### Search among crystals that contain lanthanum for a target elastic constant C11

The aim is to find, among 16 crystals that contain lanthanum, one with an elastic constant C11 of 161 GPa ± 7 GPa. Candidates are calculated one by one with PBEsol in GPAW.

The table below lists the formation energy of each candidate from earlier calculations.

```
candidate            formation energy (eV/atom)
LaAg (CsCl type)                         −0.225
LaPt2 (cubic Laves)                      −1.055
LaTlS2 (R-3m)                            −1.503
LaHg (CsCl type)                         −0.543
LaAlGa (P-6m2)                           −0.581
LaGa2 (P6/mmm)                           −0.710
LaP (rock salt)                          −1.565
LaH2 (fluorite)                          −0.675
LiLa (CsCl type)                          0.179
LaLuO3 (P6_3/mmc)                        −3.502
LaIn3 (Cu3Au type)                       −0.533
LaSb (rock salt)                         −1.258
LaAlHg2 (Heusler)                        −0.429
LaLuO3 (P-3m1)                           −3.442
LaB6 (Pm-3m)                             −0.560
LaYO3 (P3m1)                             −3.517
```

The choice is guided by earlier results for crystals that contain lanthanum. In these, the elastic constant C11 is mostly lower where the formation energy is higher.

LaYO3 is calculated first. The elastic constant C11 is 224 GPa. The value is above the target, so we pick a higher formation energy. LaLuO3 (P-3m1) has −3.442 eV/atom and gives 219 GPa. To bring the value down, a crystal with a higher formation energy is chosen. This is LaP (−1.565 eV/atom), which gives 181 GPa. Linear estimate: a formation energy of about −0.577 eV/atom. Nearest candidate left: LaAlGa, with −0.581 eV/atom. Result: 156 GPa. This meets the target of 161 GPa. The search ends here.